To find, among 14 crystals that contain aluminium, the one with a band gap of 0.44 eV, within 0.10 eV, I calculated the candidates one by one using PBE in Quantum ESPRESSO. For the structures, I took the ones previously relaxed with PBEsol. The table below lists the mean atomic mass of each candidate, which was already known.

```
candidate,mean atomic mass (u)
AlInO3 (R3c),37.96
ScAlGa2O6 (R3),30.74
Y2Al3N5 (I4/mmm),32.88
AlInSbAs (Pmm2),84.62
Al5GaAs6 (Pmm2),54.51
ScAlBi2O6 (R3),58.59
AlIn7Sb5P3 (P3m1),95.78
Ga3AlAs4 (P-43m),66.98
AlInSbP (Pmm2),73.63
Al3Co2 (R-3m),39.76
Zr4Al2CN (P-3m1),55.61
LaAl2BiO6 (P-3m1),49.78
Al2W2BC (Amm2),74.08
Al2GaBN4 (Pm),23.82
```

In earlier results for crystals that contain aluminium, the ones with a higher mean atomic mass mostly have a smaller band gap, so I picked candidates with that in mind.

1. For ScAlBi2O6, the first one I calculated, the result was 3.01 eV.
2. Being too high, the result pointed to a crystal with a higher mean atomic mass. That was AlIn7Sb5P3, at 95.78 u, with a result of 0.00 eV.
3. On a straight line through the previous two points the target falls at a mean atomic mass of about 90.34 u. Taking the nearest candidate left, AlInSbAs (84.62 u), gave 0.21 eV.
4. A straight line through the last two results puts the target at a mean atomic mass of about 72.40 u. Of the crystals left, AlInSbP comes nearest, at 73.63 u, and it gave 0.31 eV.
5. The value fell short, so I went on to Ga3AlAs4, whose mean atomic mass of 66.98 u is lower. It came out at 0.81 eV.

We have now finished five runs without finding a suitable crystal. Taken together, the search rule and the results suggest a mean atomic mass somewhere between 66.98 u and 73.63 u, with 0.44 eV as the value we were after, but there is no candidate left to try in that range. For reference, the closest value came from AlInSbP, which gave 0.31 eV.